Of 8 crystals of space group Pmm2, one was sought with a formation energy of -0.181 eV/atom, within 0.020 eV/atom. The formation energy was calculated candidate by candidate, using PBE in ABINIT. Before the runs, the mean atomic mass of all candidates was available, as follows.

```
candidate  mean atomic mass (u)
AlGaSbN                    58.1
AlInAsP                    61.9
AlGaPN                     35.4
AlGaBiN                    79.9
Co3Ir                      92.3
GaInAsP                    72.6
Ca2Li2AsP                  33.3
AlGaAsN                    46.4
```

Guide for the choice: in earlier results for crystals of space group Pmm2, those with a higher mean atomic mass mostly also had a higher formation energy. The first crystal calculated was Co3Ir, with a result of 0.013 eV/atom. Too high, so a crystal with a lower mean atomic mass was taken next: GaInAsP (mean atomic mass 72.6 u). It gave -0.285 eV/atom. Linear estimate from the last two results: target at a mean atomic mass of about 79.5 u. Closest remaining candidate was AlGaBiN (79.9 u). Result: -0.067 eV/atom. The search ended without a match. The results so far and the rule guiding the search indicated that the wanted crystal should have a mean atomic mass between 72.6 u and 79.9 u, but none of the untried candidates fell in that range. The closest result was that of GaInAsP, at -0.285 eV/atom.